Out of 15 crystals that contain tantalum, I looked for one with a mean nearest-neighbour distance of 1.7605 Å, within 0.0300 Å. Each candidate was calculated in turn using LDA in SIESTA. Below is a table of the candidates with their mean atomic mass, which is already known.

| candidate | structure | mean atomic mass (u) |
|---|---|---|
| TaVCN | P-6m2 | 64.48 |
| TaWSn2S8 | P3m1 | 71.56 |
| TaAl2Cu | P4/mmm | 74.61 |
| Sr2ScTaO6 | P4/mmm | 49.71 |
| TaVMo2O11 | R3m | 39.99 |
| TiTaO4 | Cmmm | 48.80 |
| TaNbO5 | Amm2 | 50.55 |
| TaB | Cmcm | 95.88 |
| TaVSe5 | I4mm | 89.54 |
| Ta2NbN3 | P-6m2 | 82.80 |
| TaMoSe4 | P2/m | 98.80 |
| TaNbN2 | P-6 | 75.47 |
| TaNb3S8 | P2/m | 59.68 |
| Ta3NbS10 | Pm | 68.31 |
| TaMoTe2Se2 | P-6m2 | 115.01 |

For crystals that contain tantalum, earlier results suggest that a higher mean atomic mass usually goes with a larger mean nearest-neighbour distance. This trend helped to decide which candidate to try next. First, TaVCN was calculated, and the result is 2.0460 Å. Since the result is too high, I moved to TaVMo2O11, whose mean atomic mass is lower at 39.99 u, and this gives 1.7725 Å. The result is within the tolerance of the target, which means this is the crystal being looked for. The search took two runs.